Search over biaxial strain in the (0001) plane for a target density of Ga7InSe7S (P3m1)

At which biaxial strain in the (0001) plane does the density of Ga7InSe7S (P3m1) reach 4.719 g/cm³, within 0.009 g/cm³? Calculations with rev-vdW-DF2 in VASP 6.6.1 are used to find it. The available settings are 0, +1, +2 and +3 %, and runs at any other setting are not possible.

Run 1, at +1 %: 4.837 g/cm³. Because stretching a crystal usually lowers its density, a value that is too high calls for a move toward +2 %. That run gives 4.773 g/cm³.

A linear estimate from the last two runs puts the target near +2.8 %. The next run is at +3 %, the closest setting available, and gives 4.717 g/cm³. That meets the target of 4.719 g/cm³. Search complete.